The question is this. Which of 11 crystals of three elements has a band gap of 5.61 eV, within 0.20 eV? The band gap is calculated for one candidate at a time, with GLLB-SC in GPAW 26.7.0. The structures used here come from an earlier relaxation with PBE+D3(BJ).

Below, the candidates appear with their known mean atomic mass.

| candidate | mean atomic mass (u) |
|---|---|
| ZrBr2Cl2 (P2) | 64.39 |
| AlOF (Pmmn) | 20.66 |
| HfSeS (R3m) | 96.51 |
| MgPb3I8 (P2/m) | 138.43 |
| Hf2SeS3 (P3m1) | 88.69 |
| WSeS (P6_3mc) | 98.29 |
| HfSnS4 (P3m1) | 70.91 |
| ZrHf3S8 (C2/m) | 73.60 |
| CaSnF4 (P4/nmm) | 39.13 |
| SbSI (Pnma) | 93.57 |
| W2SeS3 (P3m1) | 90.47 |

The choice is guided by a trend. For crystals of three elements, those with a higher mean atomic mass mostly show a smaller band gap.

We begin with MgPb3I8. The result is 3.91 eV. Too low. We move to a lower mean atomic mass and select HfSeS, with 96.51 u. There the value is 0.71 eV. The rule of thumb fails for HfSeS. Its result lies further from the target. So the mean atomic mass is only a partial guide, and the search continues. To bring the result up, CaSnF4 is calculated next, with a lower mean atomic mass of 39.13 u. It gives 5.64 eV. This is the crystal we were looking for.